Finding the right share of Zn replaced by Cd for a chosen mean nearest-neighbour distance in ZnS (zinc blende)

At which share of Zn replaced by Cd does the mean nearest-neighbour distance of ZnS (zinc blende) reach 2.36 Å, to within 0.01 Å? Calculations with PBE in VASP can answer that. Not every setting is open to calculation. Runs can be carried out at 0, 25, 50, 75 and 100 % only.

A first calculation is made at 100 %. It returns 2.57 Å. With the first run at a limit of the range and its value too high, the remaining candidates all lie on one side. Trying 50 % next gives 2.42 Å. A straight line through the last two runs reaches the target at about 30 %. The nearest available setting is 25 %, which gives 2.39 Å. The last step went the right way but not far enough, so the next run goes further, to 0 %. It gives 2.36 Å. That is within the tolerance, so the search ends after four runs.